Selection by electron affinity among sheets that contain iodine

The aim is to find which of 13 sheets that contain iodine has an electron affinity of 3.684 eV, within 0.070 eV. The electron affinity is calculated for one candidate at a time with HSE06 in VASP 6.6.1. Before these calculations, the structures had been relaxed with PBE+D3(BJ). Values of band gap from earlier calculations are available for all candidates and are given below.

```
candidate                form  band gap (eV)
Bi2PICl2             2 layers           1.61
BiI3             single layer           3.31
CdI2                 3 layers           3.28
SbI3             single layer           2.77
PbI2                 4 layers           3.02
CdPbI4               2 layers           3.05
AlCuI4               3 layers           1.48
InAgI4           single layer           1.65
BiSbI6           single layer           2.92
CuI                  3 layers           3.00
MgI2       parallel, I over I           4.50
SrIF             single layer           5.68
Cd2AsI           single layer           1.07
```

Previous results for sheets that contain iodine show band gap and electron affinity varying in opposite directions in most cases, those with a larger band gap having a smaller electron affinity. This was used to direct the search. Starting with CdPbI4, the calculated value is 3.604 eV. This result is too low, so a crystal with a smaller band gap is taken next: BiSbI6, with 2.92 eV. It gives 3.774 eV. The value exceeds the target. The next candidate therefore has a larger band gap: PbI2, at 3.02 eV, which gives 3.645 eV. This crystal is therefore the one sought.